## Selecting from crystals that contain nitrogen by density

Aim: among 8 crystals that contain nitrogen, find one with a density of 5.2 g/cm³, within 0.2 g/cm³. Candidates are calculated one by one with PBE in CP2K. The table gives the known mean atomic mass of each candidate.

| candidate | mean atomic mass (u) |
|---|---|
| Hf3N4 (Fd-3m) | 84 |
| Si2PbN4 (Cc) | 46 |
| TaMo5N6 (C2/m) | 62 |
| ZrTi5N6 (C2/m) | 35 |
| YSc2Ga3N6 (C2/m) | 39 |
| Ti2MoN3 (I4/mmm) | 39 |
| WMoN2 (P6_3/mmc) | 77 |
| ZnAl2SiN4 (Pm) | 25 |

Earlier results for crystals that contain nitrogen show that a higher mean atomic mass mostly goes with a higher density. This guides the choice of the next candidate. First run on WMoN2: 12.6 g/cm³. A lower mean atomic mass should lower the result. Candidate ZnAl2SiN4 (25 u) gives 4.0 g/cm³. Linear estimate from the last two results: mean atomic mass about 32 u. Closest remaining candidate ZrTi5N6 (35 u) gives 5.7 g/cm³. Search ended without a match after three runs. From the results so far and the search rule, the wanted crystal should have a mean atomic mass between 25 u and 35 u, but no untried candidate falls in that range. Closest result: ZrTi5N6, at 5.7 g/cm³.